**Looking through crystals that contain germanium for the longitudinal speed of sound we are after**

Take 9 crystals that contain germanium. We look for a longitudinal speed of sound of 3.30 km/s, with a tolerance of 0.09 km/s. We calculate one crystal after another with MACE-MPA-0 in MACE.

Earlier calculations already give the volume per atom for each candidate. The table shows them.

| candidate | structure | volume per atom (Å³) |
|---|---|---|
| NiPtSiGe | P2_1/m | 14.56 |
| ZrNbSiGe | Pmmm | 17.45 |
| Ru8SiGe7 | R3 | 14.46 |
| TiCo6SiGe5 | P6mm | 12.94 |
| GeSb2Te2Se2 | R-3m | 27.36 |
| W2GeC | P6_3/mmc | 13.00 |
| PdPtGe2 | Pmc2_1 | 16.64 |
| SiGePb | Cm | 27.64 |
| Co5Pt3SiGe3 | P3m1 | 13.26 |

Here is a rule of thumb for crystals that contain germanium. When the volume per atom is larger, the longitudinal speed of sound is mostly lower. Earlier results support this, and we use it to choose.

We start with PdPtGe2. The result is 4.07 km/s. The result is too high, so the next volume per atom should be larger. ZrNbSiGe has 17.45 Å³. It gives 5.61 km/s. With ZrNbSiGe, we got further from the target. The rule of thumb did not hold here. The volume per atom clearly is not the whole story. Since the result is too high, the search moves to a larger volume per atom. The candidate SiGePb, whose volume per atom is 27.64 Å³, gives 3.31 km/s. That result falls inside the tolerance. The search ends here with this crystal, after three runs.